One at a time, 13 crystals of space group Cc are calculated with PBE in Quantum ESPRESSO 7.5 until one shows a formation energy of −1.081 eV/atom, within 0.090 eV/atom.

For every candidate the mean atomic mass is already known, as listed below.

| candidate | mean atomic mass (u) |
|---|---|
| YMg2VO6 | 28.4 |
| ZrSiN2O | 32.7 |
| NbAlBi | 109.6 |
| Zn2CdSe3 | 80.0 |
| Cs3La3Si2I4 | 114.9 |
| GeTe4C | 99.2 |
| Si5GeN8 | 23.2 |
| AlIn3As4 | 83.9 |
| AgHgAsS3 | 79.9 |
| Au2SnS3 | 101.5 |
| AlInO3 | 38.0 |
| HfSi2N4 | 41.5 |
| ZnCdHgTe3 | 126.9 |

Since earlier results for crystals of space group Cc show a higher mean atomic mass mostly going with a higher formation energy, the candidates are chosen accordingly.

1. For ZrSiN2O, the first candidate, the result is −1.800 eV/atom.
2. Since the result is too low, the next candidate has a higher mean atomic mass. This is AgHgAsS3, at 79.9 u, and it gives −0.124 eV/atom.
3. A straight line through the last two results puts the target at a mean atomic mass of about 52.9 u. Of those left, HfSi2N4 comes nearest (41.5 u), and it gives −1.099 eV/atom.

Since this is within the tolerance of the target value, this crystal is the one that was looked for, found after three runs.